Which of the films with (11-20) faces has the wanted ionisation energy?

The task: find, among 11 films with (11-20) faces, a crystal whose ionisation energy is 5.3 eV, within 0.1 eV. Each candidate gets its own PBEsol calculation in VASP 6.6.1. The next table collects the band gap for each candidate, as found in earlier calculations.

```
candidate           crystal structure                   film  band gap (eV)
TaNbAg2O6(11-20)                  R-3                  8.2 Å           1.69
AlInSe3(11-20)                    R3c                  6.6 Å           0.74
Al2Ga2InP5(11-20)                 R3m                  3.9 Å           1.93
GaTlAsP(11-20)                    R3m                  6.2 Å           0.39
Sc2O3(11-20)                      R-3                 10.7 Å           3.73
Pb5Te2Se2S(11-20)                 R3m                  6.6 Å           0.52
LiYS2(11-20)                     R-3m                  7.7 Å           2.13
AlGaBi2(11-20)                   P3m1                 11.2 Å           0.41
CaZnCdSb2(11-20)                 P3m1                  6.8 Å           0.43
Ga4InAs2P3(11-20)                 R3m                  6.0 Å           0.30
Al5Ga3B2N10(11-20)                  –  8 Å, B at the surface           2.21
```

For films with (11-20) faces, earlier results link a larger band gap to a higher ionisation energy in most cases. We let this steer the search.

For AlInSe3(11-20), our first candidate, the ionisation energy is 5.7 eV. We need a lower value, so we choose Ga4InAs2P3(11-20), with a smaller band gap of 0.30 eV. Its result is 5.2 eV. The result lies within the tolerance of the target, which makes this the crystal we seek.